To find which of 12 crystals of space group C2/m has a Debye temperature of 208.0 K within 10.0 K, candidates are calculated one at a time with SevenNet-l3i5 in SevenNet. The following values of mean nearest-neighbour distance come from earlier calculations on the candidates.

| candidate | mean nearest-neighbour distance (Å) |
|---|---|
| La2YAg3O6 | 2.1508 |
| Co2Rh3Ru | 2.5887 |
| Zr3Hf2S10 | 2.5725 |
| Sc2Al2InN5 | 2.1002 |
| Ca2HfTeO6 | 2.1430 |
| Ca2ZrTiO6 | 2.0665 |
| Ba2PbBiO6 | 2.3188 |
| HfMoN2 | 2.1973 |
| AlGa6N7 | 2.0908 |
| CuIr | 2.4799 |
| Mg4ZrGeO8 | 1.9808 |
| La2ScInO6 | 2.1658 |

For crystals of space group C2/m, earlier results suggest that the Debye temperature is mostly lower where the mean nearest-neighbour distance is larger. The choice of candidates follows this trend.

Starting with La2ScInO6, the Debye temperature comes out at 426.7 K. Too high, so CuIr is tried next, with a larger mean nearest-neighbour distance of 2.4799 Å. Its result is 211.9 K. This crystal is the one that was looked for, so the search ends after two runs.